Task: find which of 12 crystals that contain boron has a mean nearest-neighbour distance of 2.3099 Å, within 0.0200 Å. The mean nearest-neighbour distance is calculated for one candidate at a time with LDA in GPAW.

For guidance, the mean atomic mass of each candidate is known and tabulated here.

| candidate | structure | mean atomic mass (u) |
|---|---|---|
| GaBSbN | P-6m2 | 54.08 |
| YCo2B2 | I4/mmm | 45.68 |
| Co4B3 | C2/c | 38.31 |
| MoB3 | R-3m | 32.09 |
| Ti3AlB | Pm-3m | 36.28 |
| K2GaBO4 | F-43m | 27.84 |
| B2AsP | P-4m2 | 31.88 |
| YScBN3 | Imm2 | 31.12 |
| Hf2BC | R-3m | 94.95 |
| LaCo3B | Pm-3m | 65.30 |
| ReB2 | P6_3/mmc | 69.28 |
| W2B | I4/mcm | 126.16 |

The choice of candidates follows a trend seen earlier for crystals that contain boron. Where the mean atomic mass is higher, the mean nearest-neighbour distance is mostly larger as well.

The first candidate is ReB2. Its mean nearest-neighbour distance comes out as 1.9372 Å. This is too low, so a crystal with a higher mean atomic mass is next: W2B, with 126.16 u. It gives 2.3571 Å. This is too high, so a crystal with a lower mean atomic mass is next: Hf2BC, with 94.95 u. It gives 2.3111 Å. This crystal meets the target, and no further candidates need to be checked.